Screening crystals of three elements for a given effective electron mass

The question is which of 11 crystals of three elements reaches an effective electron mass of 0.317 mₑ, with a tolerance of 0.030 mₑ. BLYP calculations in SIESTA test one candidate at a time. The crystal structures were relaxed beforehand with PBE. From earlier calculations, the band gap of every candidate is already known.

| candidate | band gap (eV) |
|---|---|
| AlBO3 (R-3c) | 6.03 |
| Al4P3N (R3m) | 0.53 |
| In3B5N8 (C2) | 2.22 |
| Lu2Ge2O5 (P-3m1) | 1.00 |
| Zr3Sn3N8 (R3) | 1.07 |
| TaSbO5 (Pm) | 0.77 |
| HfPb3F10 (Pmmm) | 3.27 |
| ScInN2 (P3m1) | 1.25 |
| Zr3Si3N8 (R3) | 2.45 |
| Rb3As5O9 (P31m) | 3.11 |
| CaZnO2 (Cm) | 2.04 |

Within crystals of three elements, band gap and effective electron mass mostly rise together in earlier results, with a larger band gap giving a larger effective electron mass. This guides which candidate comes next.

The search starts with ScInN2, which gives 0.209 mₑ. The value falls short, so the next candidate has a larger band gap: CaZnO2 (2.04 eV), giving 0.332 mₑ. CaZnO2 meets the target with 0.332 mₑ, after two runs.